This exercise finds the thickness of a film with (10-10) faces giving Li3P (P6_3/mmc) an ionisation energy of 3.05 eV, within 0.04 eV. All runs are PBEsol calculations in GPAW. Only the settings 3.6, 7.3, 10.9 and 14.6 Å are available for runs.

A first run at 10.9 Å returns 3.81 eV. The result exceeds the target. A second run at 3.6 Å is needed to see the trend, and it yields 3.07 eV. The deviation from the target of 3.05 eV is within the tolerance, so no further runs are needed.